## Crystals of space group P-6m2: selection by density

This entry seeks a crystal with a density of 4.5 g/cm³, within 0.2 g/cm³, among 16 crystals of space group P-6m2. Each candidate is calculated in turn with r2SCAN+D3(BJ), using VASP.

The candidates and their known mean atomic masses are listed here.

| candidate | mean atomic mass (u) |
|---|---|
| SiSnN2 | 43.70 |
| GaInSeS | 73.89 |
| B7SbN8 | 19.34 |
| Ti2WMoSe8 | 83.94 |
| NbMoSe4 | 84.12 |
| Ga2CuSiO6 | 32.71 |
| MgSnN2 | 42.76 |
| B5SbN6 | 21.65 |
| MgZnO2 | 30.42 |
| VReTe2S2 | 92.75 |
| TiWTe2Se2 | 107.47 |
| InBPN | 42.65 |
| In2SeS | 85.17 |
| GaTlTeSe | 120.17 |
| Mo2Se3S | 76.81 |
| TaNbMo2S8 | 60.19 |

For crystals of space group P-6m2, earlier calculations indicate that the density is mostly higher where the mean atomic mass is higher. The selection of candidates follows this trend.

The search begins with SiSnN2, which gives 5.1 g/cm³. With the result above the target, MgZnO2 follows, having a mean atomic mass of 30.42 u, which is lower. Its result is 4.6 g/cm³. This crystal meets the target within the tolerance and is the one sought, found after two runs.